On the share of Se replaced by Ge required for a given lattice parameter a of Cu2ZnSnSe4 (I-42m)

For Cu2ZnSnSe4 (I-42m), the share of Se replaced by Ge is sought at which the lattice parameter a comes to 5.6461 Å, within 0.0020 Å. Each run is a calculation with PBEsol in the unnamed code. The set of settings at which calculations were possible is limited to 0, 6.25, 12.5 and 25 %.

The first calculation, at 0 %, gives 5.6606 Å.

A value that is too high at an extreme setting leaves only one direction open. Accordingly, 6.25 % was examined next, and it gave 5.6468 Å. This value meets the target of 5.6461 Å within the tolerance, so no further runs are required.